We seek the biaxial strain in the (0001) plane for which the calculated density of Mn6Fe3Si2Ge (P-3m1) equals 7.75 g/cm³ within 0.01 g/cm³. All runs use MACE-MPA-0 in MACE. The admissible settings are -2.25, -1.5, -0.75 and 0 %, and no values between them are computed.

At 0 %, the starting point, the result is 7.56 g/cm³. Result so far: too low. Physical basis for the next step: stretching a crystal usually lowers its density. Next setting: −0.75 %, giving 7.66 g/cm³. The last two results, joined by a straight line, meet the target at about −1.42 %. At −1.5 %, the available setting closest to this, the result is 7.75 g/cm³. This is within the tolerance, so the search ends.

In order of execution, the runs described above are as follows.

```json
[
  {"strain (%)": 0, "density (g/cm³)": 7.56},
  {"strain (%)": -0.75, "density (g/cm³)": 7.66},
  {"strain (%)": -1.5, "density (g/cm³)": 7.75}
]
```